The band gap of crystals that contain magnesium and how to select by it

We want to find, among 14 crystals that contain magnesium, a crystal with a band gap of 5.777 eV, allowing 0.200 eV either way. The band gap is calculated one candidate after another with PBEsol in Quantum ESPRESSO. We start from what earlier calculations have already established, namely the mean nearest-neighbour distance of each candidate, given in the table that follows.

```json
[
  {"candidate": "BaMg2SbAs", "structure": "C2/m", "mean nearest-neighbour distance (Å)": 2.87},
  {"candidate": "Mg6SbPN2", "structure": "P4/mmm", "mean nearest-neighbour distance (Å)": 2.28},
  {"candidate": "KMgSb", "structure": "P4/nmm", "mean nearest-neighbour distance (Å)": 3.13},
  {"candidate": "BaMgSn2O6", "structure": "P4/mmm", "mean nearest-neighbour distance (Å)": 2.19},
  {"candidate": "Mg5Hg", "structure": "P2/m", "mean nearest-neighbour distance (Å)": 3.00},
  {"candidate": "MgAlAg2", "structure": "Heusler", "mean nearest-neighbour distance (Å)": 2.78},
  {"candidate": "MgSc2C2", "structure": "P-3m1", "mean nearest-neighbour distance (Å)": 2.34},
  {"candidate": "Mg3ZnO4", "structure": "Pmmm", "mean nearest-neighbour distance (Å)": 2.11},
  {"candidate": "MgSiO3", "structure": "Pnma", "mean nearest-neighbour distance (Å)": 1.84},
  {"candidate": "MgZnCd2O4", "structure": "P3m1", "mean nearest-neighbour distance (Å)": 2.04},
  {"candidate": "LiMg7", "structure": "Im-3m", "mean nearest-neighbour distance (Å)": 3.05},
  {"candidate": "MgGeP2", "structure": "P3m1", "mean nearest-neighbour distance (Å)": 2.34},
  {"candidate": "MgSiO3", "structure": "R-3", "mean nearest-neighbour distance (Å)": 1.82},
  {"candidate": "MgAuF3", "structure": "cubic perovskite", "mean nearest-neighbour distance (Å)": 2.13}
]
```

Earlier results for crystals that contain magnesium show that mean nearest-neighbour distance and band gap mostly move in opposite directions, so that a larger mean nearest-neighbour distance tends to go with a smaller value of band gap. We use this to guide the choice among the candidates.

For Mg6SbPN2, our first candidate, the result is 1.173 eV.

The value lies below the target, so the next candidate should have a smaller mean nearest-neighbour distance. We take MgSiO3 (R-3), with 1.82 Å, and obtain 6.034 eV.

A linear estimate from the last two points places the target at a mean nearest-neighbour distance of roughly 1.84 Å. We therefore take MgSiO3 (Pnma) (1.84 Å), the nearest of those left, and obtain 5.792 eV.

We have therefore found the crystal we were looking for, after three runs in total.